The task is to find, among 11 crystals that contain fluorine, a crystal whose elastic constant C44 is 20.29 GPa to within 1.00 GPa. Candidates are computed one by one with SevenNet-l3i5+D3(BJ) in SevenNet 0.13.0.

We already have the volume per atom for each candidate from previous calculations:

| candidate | structure | volume per atom (Å³) |
|---|---|---|
| YScF6 | P-3m1 | 13.53 |
| Na5Cl4F | I4/mmm | 21.95 |
| Na2InH4O4F | P4/nmm | 12.40 |
| LiCd5O3F5 | R3m | 15.32 |
| BaHgAsF | P4/nmm | 22.98 |
| YAgF4 | R-3m | 15.14 |
| CsRbF2 | P4/mmm | 22.17 |
| GdScF6 | P-3m1 | 13.88 |
| LaScF6 | P-3m1 | 14.82 |
| Li2TaOF5 | P3_1 | 10.99 |
| Li2SbOF5 | P3_1 | 10.95 |

Among crystals that contain fluorine, a larger volume per atom has mostly gone together with a lower elastic constant C44 in earlier results, and we use this to choose.

Our first choice is YScF6. Its elastic constant C44 is 28.65 GPa. Too high. The next candidate, YAgF4, has a larger volume per atom (15.14 Å³) and gives 13.95 GPa. A straight line through the last two results puts the target at a volume per atom of about 14.45 Å³. Of the candidates left, LaScF6 comes nearest (14.82 Å³), and it gives 20.82 GPa. This result is within the tolerance of the target value, so the search stops, having needed three runs.